The question was at which biaxial strain in the (0001) plane the density of LaYH6O6 (P-6) would reach 4.34 g/cm³, within 0.01 g/cm³. Calculations with MS2 in VASP 6.6.1 were used to answer it. Only the settings -2.4, -1.2, 0, +1.2 and +2.4 % were open to calculation.

At 0 %, the first calculation yielded 4.21 g/cm³. So far the result had been too low. It is known that stretching a crystal usually lowers its density. The search therefore moved to -1.2 %, and this gave 4.28 g/cm³. A straight line through the last two runs reached the target at about -2.2 %. The nearest available setting was -2.4 %, which gave 4.34 g/cm³. It fell within the tolerance, so the search stopped at this point.